We sought the pressure at which the lattice parameter c of Ba2SiO4 (Pnma) reaches 9.869 Å, within 0.020 Å, using PBEsol calculations in Quantum ESPRESSO. Runs can be performed at 0, 2, 4 and 8 GPa, and at no other setting.

The first run, at 4 GPa, gave 10.022 Å. So far the result is too high. It is known that pressure usually shortens the lattice parameters. The search therefore moves to 8 GPa. There the value is 9.870 Å. This meets the tolerance. In total, the search required two runs.